Zr3HfO8 (P-4m2) and the strain along [110] under uniaxial stress needed for a target density

At which strain along [110] under uniaxial stress does the density of Zr3HfO8 (P-4m2) reach 7.425 g/cm³, within 0.006 g/cm³? Calculations with PBEsol in GPAW answer this. We can compute the crystal only at -3, -2, -1 and 0 %.

Starting at 0 %, we get 7.306 g/cm³. So far the result is too low, and physics points the way: stretching a crystal usually lowers its density. The search therefore tries −1 % and obtains 7.349 g/cm³. A linear estimate places the target around −2.8 %. We take the nearest setting, −3 %, and obtain 7.425 g/cm³. That is within the tolerance, so the search stops here.